**Locating a prescribed ionisation energy within films with (110) faces**

Target: an ionisation energy of 9.51 eV, within 0.08 eV. Candidates: 10 films with (110) faces. Method: HSE06 in VASP 6.6.1, one candidate per run. The geometries had been relaxed with PBEsol before the present calculations. The table lists the band gap of every candidate, taken from earlier calculations.

```json
[
  {"candidate": "Sb4Te3Se3(110)", "crystal structure": "P-1", "film": "14.0 Å", "band gap (eV)": 0.727},
  {"candidate": "Ba2YNbO6(110)", "crystal structure": "–", "film": "9 Å, O at the surface", "band gap (eV)": 3.553},
  {"candidate": "Pb4Se3S(110)", "crystal structure": "P4/mmm", "film": "6.0 Å", "band gap (eV)": 1.894},
  {"candidate": "SrCaPBr(110)", "crystal structure": "P4/mmm", "film": "9.2 Å", "band gap (eV)": 1.308},
  {"candidate": "CdS(110)", "crystal structure": "rock salt", "film": "9.5 Å", "band gap (eV)": 0.410},
  {"candidate": "AlP(110)", "crystal structure": "zinc blende", "film": "3.9 Å", "band gap (eV)": 3.041},
  {"candidate": "SnSiO4(110)", "crystal structure": "C222_1", "film": "15.3 Å", "band gap (eV)": 4.274},
  {"candidate": "YbH2(110)", "crystal structure": "Pnma", "film": "4.4 Å", "band gap (eV)": 3.792},
  {"candidate": "Mg3BrF5(110)", "crystal structure": "–", "film": "10 Å, Br at the surface", "band gap (eV)": 2.367},
  {"candidate": "GaCuSe2(110)", "crystal structure": "I-42d", "film": "5.9 Å", "band gap (eV)": 1.442}
]
```

Previous results on films with (110) faces indicate that the ionisation energy is mostly higher when the band gap is larger. This trend directs the search.

The search starts with CdS(110), which gives 5.36 eV. Too low. A crystal with a larger band gap is chosen, YbH2(110) (3.792 eV), and gives 5.09 eV. The result for YbH2(110) moved away from the target, against the rule of thumb. The band gap alone does not decide the outcome. The search continues. Since the value is below the target, the search moves to a larger band gap. SnSiO4(110), at 4.274 eV, yields 9.56 eV. This matches 9.51 eV within the tolerance. The search ends here.